Matching a wanted ionisation energy within films that contain magnesium

Among 10 films that contain magnesium, we look for one whose ionisation energy equals 6.32 eV, within 0.08 eV, calculating one candidate after another with PBE in CP2K 2026.2. All calculations use structures relaxed beforehand with r2SCAN. Earlier calculations provide the following values of the band gap for the candidates.

| candidate | crystal structure | film | band gap (eV) |
|---|---|---|---|
| MgCd2S3(010) | Imm2 | 12.2 Å | 2.04 |
| MgCdS2(11-20) | P3m1 | 6.1 Å | 2.59 |
| MgSiN2(11-20) | R-3m | 7.1 Å | 1.36 |
| MgTi2O5(001) | Cmcm | 5.0 Å | 2.73 |
| MgZnSe2(11-20) | P3m1 | 10.4 Å | 2.29 |
| LiMgAs(110) | half-Heusler | 8.8 Å | 1.52 |
| MgTiO3(001) | C2/m | 12.7 Å | 2.89 |
| Mg4Zn3O7(001) | C2/m | 13.4 Å | 1.78 |
| CaMg2Sb2(10-11) | P-3m1 | 17.7 Å | 1.03 |
| MgSe(110) | zinc blende | 4.2 Å | 3.12 |

For films that contain magnesium, earlier results indicate that the band gap and the ionisation energy mostly rise together. The search therefore picks candidates by their band gap. We start with MgSe(110), which gives 6.60 eV. This is too high, so the next candidate has a smaller band gap: MgTiO3(001), at 2.89 eV. It gives 6.64 eV. The result for MgTiO3(001) increases the distance to the target, against expectation from its band gap. The search proceeds with other candidates. To bring the result down toward the target, we choose a smaller band gap: MgCdS2(11-20) with 2.59 eV, giving 6.27 eV. This meets the target of 6.32 eV, and the search stops after three runs.